We want the longitudinal speed of sound of YAl3 (Cu3Au type) to come to 4.25 km/s, within 0.10 km/s, and ask which share of Al replaced by In achieves this. The answer comes from PET-MAD-S 1.6 calculations in UPET. Only the settings 0, 16.7, 66.7, 83.3 and 100 % are open to calculation, and no values in between can be tried.

Starting at 0 %, we find 6.36 km/s. Starting at an end of the range gave a value that was too high. That leaves a single direction to search in, and the next choice is 16.7 %. It yields 5.60 km/s. Drawing a straight line through the last two results, we expect the target at roughly 46 %. We run at 66.7 %, the closest available setting, and obtain 4.21 km/s. This meets the tolerance, and no further runs are needed.